We search among 15 crystals that contain arsenic for one with a Young's modulus of 93.6 GPa within 3.0 GPa, computing one candidate at a time with PET-OMAD-S in UPET. For each candidate, the mean nearest-neighbour distance is known from earlier calculations. The table lists these values.

```
candidate	mean nearest-neighbour distance (Å)
Na6AsPSe8 (P-4)	2.540
Al5SbAsP3 (R3m)	2.409
Al5GaIn2As6N2 (Cm)	2.206
B4SbAs3 (P-43m)	2.106
AlIn3SbAsP2 (Cm)	2.510
In4AsP3 (Cc)	2.555
In3As2N (I-4m2)	2.429
Ga7Sb3AsP3 (R3)	2.426
La2SbAs (P4/mmm)	3.157
AlGa3Sb2As2 (Cmm2)	2.523
In4B2AsP5 (Pm)	2.236
In6Sb4AsP (P3m1)	2.705
GaIn5As2P4 (P1)	2.485
CaNi2As2 (I4/mmm)	2.496
Mg3As2 (C2/m)	2.662
```

Among crystals that contain arsenic, a larger mean nearest-neighbour distance has mostly gone together with a lower Young's modulus in earlier results, and the search makes use of this. We start with La2SbAs. The calculation gives 35.6 GPa. To raise the result, we pick In6Sb4AsP, whose mean nearest-neighbour distance is smaller at 2.705 Å. The calculation gives 55.6 GPa. Since the result is too low, we go to a smaller mean nearest-neighbour distance: CaNi2As2, at 2.496 Å, gives 95.7 GPa. With its value inside the tolerance around the target of 93.6 GPa, this crystal completes the search after three runs.